This memo describes a search for the biaxial strain in the (110) plane at which C (diamond) has a mean nearest-neighbour distance of 1.532 Å, with a tolerance of 0.004 Å. The calculations use PBEsol in VASP. Only the following settings can be evaluated: -3, -1.5, 0, +1.5 and +3 %.

The search begins at +1.5 %, which gives 1.546 Å. The value so far is too high. Since stretching a crystal usually moves its atoms apart, the next run uses -1.5 %, which gives 1.518 Å. A linear estimate from the last two runs places the target near 0.0 %. The run is therefore made at 0 %, the closest available setting, and gives 1.540 Å. Although the results for -1.5 % and 0 % enclose the target of 1.532 Å, neither lies within the tolerance, and no setting between them is available. The closest result is 1.540 Å, obtained with 0 %. A linear estimate puts the required setting at about -0.5 %.